Among 8 crystals that contain barium, one with a volume per atom of 26.530 Å³, within 1.000 Å³, is sought. Candidates are calculated one at a time with TPSS in VASP 6.6.1. Known for all candidates is the mean atomic mass, listed here:

<table>
<tr><th>candidate</th><th>mean atomic mass (u)</th></tr>
<tr><td>BaCdPt (P-6m2)</td><td>148.3</td></tr>
<tr><td>BaGaCuP2 (I-4m2)</td><td>66.5</td></tr>
<tr><td>BaPbAsI (Pmm2)</td><td>136.6</td></tr>
<tr><td>BaCaZr2O6 (Amm2)</td><td>45.6</td></tr>
<tr><td>Ba2TaAlO6 (P4/mmm)</td><td>57.9</td></tr>
<tr><td>BaAs2 (P6/mmm)</td><td>95.7</td></tr>
<tr><td>BaPbPBr (Pmm2)</td><td>113.9</td></tr>
<tr><td>BaCaTi2O6 (Amm2)</td><td>36.9</td></tr>
</table>

Within crystals that contain barium, mean atomic mass and volume per atom mostly rise together in earlier results, with a higher mean atomic mass giving a larger volume per atom. This guides which candidate comes next. The first candidate is BaCaZr2O6, and its volume per atom comes out as 14.629 Å³. The value falls short, so the next candidate has a higher mean atomic mass: BaGaCuP2 (66.5 u), giving 20.514 Å³. A linear estimate puts the target near a mean atomic mass of 87.9 u, so BaAs2, the nearest remaining at 95.7 u, comes next. The result is 28.562 Å³. Going by the results so far and the rule that guided the search, the wanted crystal should have a mean atomic mass between 66.5 u and 95.7 u. None of the untried candidates lies in that range, so the search ends here. The closest result came from BaAs2, with 28.562 Å³.